Our target is a minimum direct gap of 2.19 eV for SrTe (rock salt), within 0.01 eV. We vary the shear strain ε_xy and calculate each setting with PBEsol in the unnamed plane-wave code. Here the calculation accepts only a few settings, namely 0, +0.29, +0.57, +0.86, +1.14, +1.43, +1.71 and +2 %.

Our first setting is 0 %. It gives 2.33 eV. Our first choice is the setting at one end of the range, and the result is too high. Only one side is left to search. We continue with +0.86 %, which gives 2.27 eV.

The last two runs, joined by a straight line, put the target at about +2.01 %. We take +2 % as the nearest setting and find 2.19 eV. With this value inside the tolerance, the search is complete after three runs.